This search looks for the share of In replaced by Al at which the volume per atom of In6WO12 (R-3) comes to 12.19 Å³, to within 0.20 Å³. PBE calculations, run in VASP. The grid of settings is fixed at 0, 16.7, 50, 83.3 and 100 %, so every run has to use one of these.

Run 1: 100 %, result 9.32 Å³. Too low on the first run, which already used an extreme setting. The search can only continue on the opposite side. 50 % gives 11.34 Å³. A straight line through the last two runs reaches the target near 29 %. Nearest available setting 16.7 % gives 12.32 Å³. This is within tolerance of the target, so the search ends.